To find which of 11 crystals that contain tin reaches a minimum direct gap of 1.62 eV within 0.10 eV, we ran PBEsol calculations in VASP, one candidate at a time. The candidates and their already known mean atomic masses were as follows.

| candidate | mean atomic mass (u) |
|---|---|
| Zn2SnF6 (P-62m) | 40.4 |
| Cs2SnBr4Cl2 (I4/mmm) | 86.1 |
| Rb2SnI4BrCl (I4mm) | 101.4 |
| Si2Sn (Imm2) | 58.3 |
| K2Sn2O3 (I2_13) | 51.9 |
| Ba2SnS3 (P-3m1) | 81.6 |
| Na2SnAs2 (Ibam) | 62.9 |
| Na2ZnSnO4 (C222_1) | 36.8 |
| ZnAl4SnO8 (C2/m) | 30.0 |
| TiSiSn2O8 (Cmm2) | 36.8 |
| Sr2ZrSnO6 (P4mm) | 48.1 |

The choice followed earlier results for crystals that contain tin, in which a higher mean atomic mass was mostly accompanied by a smaller minimum direct gap.

First calculated was TiSiSn2O8, with a minimum direct gap of 2.00 eV.

Too high. The next candidate, Sr2ZrSnO6, had a higher mean atomic mass of 48.1 u and came out at 2.97 eV.

This went the wrong way for Sr2ZrSnO6, contrary to the rule of thumb. Clearly the mean atomic mass did not account for everything, and the search continued. Since the result was too high, we chose Ba2SnS3, with a higher mean atomic mass (81.6 u). Its result was 1.59 eV.

It was within the tolerance, so this crystal was the one sought and the search stopped.